# Which of the crystals that contain nitrogen has the wanted elastic constant C33

Calculations in SIESTA 5.4.2 with WC give the elastic constant C33 of one candidate at a time. The search covers 11 crystals that contain nitrogen. The target is 949.21 GPa, within 20.00 GPa. The volume per atom of every candidate is known from earlier calculations. Here they are.

```
candidate  structure  volume per atom (Å³)
SrLi4N2     I4_1/amd                 14.07
Cd3BN3        P4/mmm                 13.33
Y2GaN3        I4/mmm                 13.24
VN           WC type                  8.47
CaMg2N2        P-3m1                 13.22
MgSnN2          R-3m                 11.55
HfN          WC type                 11.77
Ti2N2O        I4/mmm                 14.06
Zr2N2O        I4/mmm                 17.69
YScN2         P4/mmm                 12.92
MgGeN2           R3m                 12.27
```

We can use a trend here. Earlier results for crystals that contain nitrogen show that the elastic constant C33 is mostly lower where the volume per atom is larger. This points to the next candidate. The first candidate is MgGeN2. Its elastic constant C33 comes out at 289.63 GPa. This falls short. A smaller volume per atom should help, so VN is tried. Its volume per atom is 8.47 Å³, its result 943.70 GPa. This is within the tolerance. It is the crystal we were looking for.